Adjustment of the density of LiAlO2 (R-3m) by variation of the pressure

It is to be determined at which pressure a density of 3.56 g/cm³ ± 0.01 g/cm³ is obtained for LiAlO2 (R-3m). PBE calculations are run in Quantum ESPRESSO 7.5 for this. Runs can be performed at the following settings only: 0, 3, 6 and 12 GPa.

A starting run at 3 GPa yields 3.37 g/cm³. Because pressure raises the density, a value that is too low indicates on which side the next setting should lie. The setting 6 GPa was taken and yielded 3.44 g/cm³. From a straight line through the last two results, the target is expected near 11.1 GPa. The run is made at 12 GPa and gives 3.56 g/cm³. This result is accepted, as it falls within the tolerance of the target. The search required three runs.